The task is to find the pressure at which AlGa3B2N6 (Cm) has a density of 5.248 g/cm³, within 0.010 g/cm³. Calculations with PBEsol in VASP 6.6.1 provide the answer. Only the settings 0, 4, 8 and 12 GPa are available for runs.

You start at 0 GPa and obtain 5.080 g/cm³.

So far the result is too low. We know that pressure raises the density. This tells us which side to search, and the next run uses 4 GPa, which gives 5.170 g/cm³.

A linear estimate from the last two runs points to about 7.5 GPa. You take the closest setting, 8 GPa, and get 5.254 g/cm³.

That meets the target within the tolerance. The search ends here, after three runs.